Which of these 10 crystals that contain tin has a formation energy of -1.789 eV/atom? We accept anything within 0.040 eV/atom and check candidates one by one with PBE+D3(BJ) calculations in the unnamed plane-wave code.

We start from what earlier calculations tell us about the mean nearest-neighbour distance of each candidate:

| candidate | structure | mean nearest-neighbour distance (Å) |
|---|---|---|
| CdSnO2 | P4/nmm | 2.2321 |
| NbSnSe2S2 | Cm | 2.5405 |
| ZnSnO3 | R-3 | 2.0402 |
| TaMo2SnSe3S5 | P3m1 | 2.5034 |
| MgSnO2 | P4mm | 2.0561 |
| SnSeS | P2/m | 2.6385 |
| TaSnSe2S2 | Pm | 2.5316 |
| Ge2SnSe3S3 | P31m | 2.5088 |
| ZrSnSeS3 | P3m1 | 2.6201 |
| ZrSnS4 | P-3m1 | 2.5693 |

Among crystals that contain tin, earlier results show that a larger mean nearest-neighbour distance mostly comes with a higher formation energy. This guides which candidate we try next.

We begin with Ge2SnSe3S3. The calculation gives -0.295 eV/atom.

The result exceeds the target, so a smaller mean nearest-neighbour distance is needed. MgSnO2 has 2.0561 Å and gives -1.778 eV/atom.

That matches the target of -1.789 eV/atom, and we can stop after two runs.